At which biaxial strain in the (001) plane does the band gap of BaSr2Ti3O9 (P4/mmm) come to 2.864 eV, within 0.005 eV? We answer this with HSE03 calculations in VASP. Relaxation of the structures was done earlier, with r2SCAN. The available settings are limited to -1.6, -0.8, 0, +0.8 and +1.6 %.

Run 1 at 0 % gives 2.911 eV. Too high. One point gives no direction, so the second run is at -1.6 %, giving 2.922 eV. The change went the wrong way. Going to the other side, at +0.8 %, gives 2.864 eV. This is within tolerance of the target, so the search ends.